Exercise: at which share of Cs replaced by Tl does the effective electron mass of CsPbBr3 (Pnma) reach 0.478 mₑ, within 0.010 mₑ? Calculations with PBE in Quantum ESPRESSO answer this. The search is restricted to 25, 50, 75 and 100 %, since no other settings can be run.

Run 1, at 25 %, gives 0.641 mₑ. Too high already at the end setting: this leaves only the settings on one side. Trying 50 % next gives 0.568 mₑ.

By a straight line through the last two runs, the target lies at about 81 %. Running 75 %, the closest available, yields 0.474 mₑ. Close enough to 0.478 mₑ, within the tolerance. Done.